Finding a specified elastic constant C33 among crystals that contain caesium

The question is which of 12 crystals that contain caesium has an elastic constant C33 of 196.0 GPa, within 7.0 GPa. We calculate the elastic constant C33 for one candidate at a time, with MACE-MPA-0 in MACE. For each candidate, the mean nearest-neighbour distance is known from previous calculations, as listed here.

| candidate | structure | mean nearest-neighbour distance (Å) |
|---|---|---|
| Cs3ICl2 | P-6m2 | 3.6014 |
| Cs2Mg3SeN2 | P6/mmm | 2.5713 |
| Cs2LaTa2O8 | P4/mmm | 2.3128 |
| CsNaI2 | P-3m1 | 3.4921 |
| CsSe2O6 | Fd-3m | 2.0318 |
| Cs2K3AgTeO2 | P-4m2 | 2.6836 |
| CsReS4 | I4_1/amd | 2.4049 |
| CsLiBi2O6 | R3 | 2.2055 |
| CsErSe4 | P4/nbm | 2.7471 |
| CsPd2O3 | R-3m | 2.1991 |
| Cs3NbO8 | I-42m | 1.9266 |
| CsNaNb2O6 | P4/mmm | 2.2111 |

Previous results for crystals that contain caesium suggest a rule we can use here: a larger mean nearest-neighbour distance mostly comes with a lower elastic constant C33. We pick candidates accordingly.

We start with Cs2Mg3SeN2 and obtain an elastic constant C33 of 32.0 GPa.

That is too low, so a crystal with a smaller mean nearest-neighbour distance is next: CsSe2O6, with a mean nearest-neighbour distance of 2.0318 Å. It gives 193.1 GPa.

This is within tolerance: CsSe2O6, with 193.1 GPa (target 196.0 GPa, two runs in total).